We search among 15 sheets that contain indium for one with a minimum direct gap of 1.617 eV within 0.040 eV, computing one candidate after the other with LDA in SIESTA 5.4.2. Earlier calculations supply the mean nearest-neighbour distance for all candidates. We list them in the table below.

```
candidate                           form  mean nearest-neighbour distance (Å)
GaIn3S4                         2 layers                                 2.44
In4Te2SeS                   single layer                                 2.65
InTe       turned 180°, Te over a hollow                                 2.79
ScInTe3                     single layer                                 2.85
GaInS2                          2 layers                                 2.43
InBiTe3                     single layer                                 2.98
GaInTe2                     single layer                                 2.66
InSb3Te6                        2 layers                                 2.98
InBiSe3                     single layer                                 2.78
In2S3                       single layer                                 2.56
BaIn2Te4                    single layer                                 3.03
GaInSe2                         4 layers                                 2.55
GaIn2Se3                    single layer                                 2.51
In2SeS                          4 layers                                 2.58
InSbTe2Se                   single layer                                 2.89
```

To choose candidates, we use a trend from earlier results: among sheets that contain indium, a larger mean nearest-neighbour distance mostly comes with a smaller minimum direct gap.

1. The search begins with InSbTe2Se and obtains 0.933 eV.
2. We need a smaller mean nearest-neighbour distance and take In2S3, with 2.56 Å. It returns 1.110 eV.
3. The value lies below the target, so the next candidate has a smaller mean nearest-neighbour distance: GaInS2 at 2.43 Å, giving 1.596 eV.

The result satisfies the target 1.617 eV, so the search ends here. It takes three runs.